## Finding the right strain along [100] under uniaxial stress for a chosen volume per atom in ScAlIn2N4 (Cm)

The goal is a volume per atom of 13.70 Å³ for ScAlIn2N4 (Cm), give or take 0.01 Å³. The question is what strain along [100] under uniaxial stress gets there. We use AM05 calculations in VASP 6.6.1 to find out. Runs were possible at a fixed set of settings only. These were -2, -1, 0, +1 and +2 %.

At -1 %, the calculation gives 13.76 Å³. The search tries -2 % next and gets 13.70 Å³. The reason for this choice is simple. The value was too high, and stretching a crystal usually gives it more volume. This is close enough to the target of 13.70 Å³. The search stops after two runs.